# Tuning the density of states near the Fermi level of ZrTiSi2Ge2 (C2) by share of Si replaced by Al

We look for the share of Si replaced by Al that brings the density of states near the Fermi level of ZrTiSi2Ge2 (C2) to 0.381 states/eV per atom, within 0.004 states/eV per atom, calculating each setting with LDA in SIESTA. Before these calculations, the structures were relaxed with PBEsol. The settings available for the runs are 0, 8.33, 12.5 and 25 %, and no others.

The first run, at 0 %, gives 0.342 states/eV per atom.

The value from the first run, made at the extreme setting, is too low. With only one direction left, we take 12.5 % next. The result is 0.392 states/eV per atom.

The linear estimate from the last two runs puts the target near 9.7 %. We run at 8.33 %, the closest setting available, and get 0.372 states/eV per atom.

We end the search without a match. The neighbouring settings 8.33 % and 12.5 % bracket the target of 0.381 states/eV per atom, yet both miss the tolerance. 8.33 % comes closest, giving 0.372 states/eV per atom, and a linear estimate puts the target at about 10.2 %.

Here is every run from the steps above, listed in the order we made them.

| share replaced (%) | DOS within 0.4 eV of the Fermi level (states/eV per atom) |
|---|---|
| 0 | 0.342 |
| 12.5 | 0.392 |
| 8.33 | 0.372 |